### Share of Mg replaced by Zn as a control on the mean nearest-neighbour distance of MgO (rock salt)

We search for the share of Mg replaced by Zn that brings the mean nearest-neighbour distance of MgO (rock salt) to 2.0898 Å, with a tolerance of 0.0020 Å. Each run uses PET-MAD-S 1.6+D3(BJ) in UPET 0.3.1. Only the settings 0, 25, 50, 75 and 100 % are available for runs.

Starting at 50 % gives 2.1088 Å. The result exceeds the target. A second run at 100 % is needed to see the trend, and it yields 2.1229 Å. The wrong direction was taken. On the other side, at 0 %, the result is 2.0907 Å. The deviation from the target of 2.0898 Å is within the tolerance, so no further runs are needed.